To find the biaxial strain in the (001) plane at which the effective hole mass of TiSi2O6 (C222) comes to 2.15 mₑ (within 0.01 mₑ), I ran r2SCAN calculations in VASP. Keep in mind that calculations could only be done for -1.5, -0.75, 0 and +0.75 %.

The first run, at 0 %, gives 2.07 mₑ. The result falls short, but one point can't tell which way to move. At −1.5 %, the second run gives 1.99 mₑ. Moving that way didn't help, so the run goes to +0.75 % instead. It gives 2.15 mₑ. That matches 2.15 mₑ within tolerance, so the search is done.